I wanted to find the biaxial strain in the (0001) plane at which Ti2CS (P6_3/mmc) had a volume per atom of 12.277 Å³, to within 0.030 Å³, and ran PBEsol calculations in the unnamed plane-wave code to find it. I was limited to runs at -2, -1, 0, +1 and +2 %, so no intermediate settings were tried.

My first run was at 0 %. It gave 12.086 Å³. Since stretching a crystal usually gives it more volume and the current value was too low, the next run went to +2 %. That run gave 12.429 Å³.

The last two runs, joined by a straight line, pointed to about +1.1 %. The closest setting I could use was +1 %, and it gave 12.257 Å³. Since that was close enough to 12.277 Å³, no further runs were needed.